Problem: find a crystal among 11 crystals that contain indium with a minimum direct gap of 1.9 eV, within 0.1 eV. Method: calculate the minimum direct gap with LAK in VASP, candidate by candidate.

Each candidate's mean atomic mass is already available, as the table shows.

| candidate | structure | mean atomic mass (u) |
|---|---|---|
| GaInN2 | P-4m2 | 53.14 |
| InP | zinc blende | 72.90 |
| Y6ScInN8 | R-3m | 50.33 |
| AlIn6As7 | R3m | 88.60 |
| ScZnInO4 | R3m | 41.31 |
| ZnInAsSe | R3m | 83.52 |
| YSc2In2N5 | R3m | 47.85 |
| In4As3P | Cm | 89.38 |
| AlIn3As2P2 | Pmm2 | 72.90 |
| ScAl2In3N6 | P31m | 43.95 |
| InBN2 | P-4m2 | 38.41 |

Earlier results for crystals that contain indium show that those with a higher mean atomic mass mostly have a smaller minimum direct gap. This guides the choice.

We begin with ScZnInO4. Its minimum direct gap comes out as 2.4 eV. Since the value is too high, we choose GaInN2, whose mean atomic mass is higher, at 53.14 u. Its result is 0.8 eV. A straight line through the last two results puts the target at a mean atomic mass of about 45.01 u. Among the remaining candidates, ScAl2In3N6 comes nearest, with 43.95 u, and gives 1.9 eV. The search is therefore complete after three runs, and this crystal is the answer.